# The pressure required for a given lattice parameter b of AlGaAsP (Pmm2)

The aim is to establish the pressure for which the lattice parameter b of AlGaAsP (Pmm2) lies within 0.01 Å of 3.94 Å. To this end, runs at several settings were made with PBEsol in VASP 6.6.1. It should be understood that results can be obtained solely at 0, 1.5, 3 and 4.5 GPa.

A first calculation at 1.5 GPa yields 3.91 Å. The value obtained so far is too low. Since pressure usually shortens the lattice parameters, the next run is made at 0 GPa, which gives 3.93 Å. This value lies within the tolerance, so no further runs are needed.